The biaxial strain in the (001) plane at which LiBO2 (P2_1/c) reaches the wanted band gap

Our aim was to tune the biaxial strain in the (001) plane until the band gap of LiBO2 (P2_1/c) came within 0.01 eV of 5.35 eV. All runs were done in VASP with PBEsol. The runs were limited to -1.5, -1, -0.5 and 0 %, so no other settings were available to us.

At −1 %, the result is 5.40 eV. This is higher than we want, and we need a second point to see which way to go. At −0.5 % we get 5.46 eV. From a straight line through the last two runs we expect the target at about −1.42 %. The nearest setting is −1.5 %, giving 5.35 eV. That is within the tolerance, so the search stops here.

Below is a table of all the runs mentioned above, kept in the order in which they were run.

```
strain (%),band gap (eV)
-1,5.40
-0.5,5.46
-1.5,5.35
```